This search looks for the biaxial strain in the (0001) plane at which the density of HfMo3N4 (P-3m1) equals 10.478 g/cm³, to within 0.030 g/cm³. All runs are done with SevenNet-0 in SevenNet. Only -4.5, -3, -1.5 and 0 % are possible as settings for the runs.

At 0 %, the first value is 10.253 g/cm³. The current result is too low, and stretching a crystal usually lowers its density. The search therefore continues with −3 %, which gives 10.695 g/cm³. A straight line through the last two points crosses the target at about −1.5 %. Of the available settings, −1.5 % is nearest. It gives 10.466 g/cm³. That meets the target within the tolerance, so the search finishes with three runs.